Selecting from crystals of space group R3m that contain oxygen by mean nearest-neighbour distance

The question is which of 10 crystals of space group R3m that contain oxygen comes within 0.0200 Å of a mean nearest-neighbour distance of 1.9515 Å. Calculations with PET-OMAD-S in UPET 0.3.1 check one candidate at a time. The table gives the known mean atomic mass of each candidate.

```
candidate  mean atomic mass (u)
ZrHfPb2O6                    78
BaSrTi2O6                    42
Ga2O3                        37
ZnCdO2                       52
Ga3PO7                       32
Zn3AlInO6                    39
CdO                          64
KBrO3                        33
Sr3VPO8                      36
LiCNO                        12
```

For crystals of space group R3m that contain oxygen, earlier results link a higher mean atomic mass to a larger mean nearest-neighbour distance in most cases. The search uses this to pick candidates.

We start with Sr3VPO8. Its mean nearest-neighbour distance comes out as 1.8200 Å. The result falls short of the target. We move to a higher mean atomic mass and pick ZnCdO2 (52 u), which gives 2.0138 Å. A linear estimate points to a mean atomic mass of roughly 47 u. The closest remaining candidate is BaSrTi2O6, with 42 u. It yields 2.0514 Å. Against the rule of thumb, BaSrTi2O6 lands further from the target. The mean atomic mass is clearly not the only factor. Since the value is too high, we choose Ga2O3, whose mean atomic mass is lower at 37 u. Its result is 1.9453 Å. This is the crystal sought. The search takes four runs in all.